### Search over biaxial strain in its plane for a chosen minimum direct gap of W2MoS6 (single layer)

The target is a minimum direct gap of 1.85 eV for W2MoS6 (single layer), with a tolerance of 0.01 eV. The setting varied is the biaxial strain in its plane. Each run uses PBEsol in VASP 6.6.1. Calculations are available only at -1, -0.5, 0, +0.5 and +1 %.

Run 1 is at +0.5 % and gives 1.80 eV. This is below the target. A second point is needed to see the trend. At +1 % the value is 1.74 eV.

The straight line through the last two points gives +0.08 %. The nearest possible setting is 0 %. There the value is 1.86 eV. The result matches the target of 1.85 eV within the tolerance. No further run is needed.